Finding the biaxial strain in the (001) plane that gives Si7Ge3 (Imm2) a set mean nearest-neighbour distance

The mean nearest-neighbour distance of Si7Ge3 (Imm2) depends on the biaxial strain in the (001) plane. We look for the setting that gives 2.351 Å, within 0.002 Å. Each run uses r2SCAN in the unnamed plane-wave code. We restrict the search to the settings we can compute, which are -1.5, 0, +1.5 and +3 %.

We start at 0 %. The result is 2.365 Å.

Here stretching a crystal usually moves its atoms apart. Our result is too high, so -1.5 % is the sensible next step. It yields 2.350 Å.

This lies within the tolerance of the target, so the search ends.

The runs bracket the target. Interpolation places exactly 2.351 Å near -1.40 %.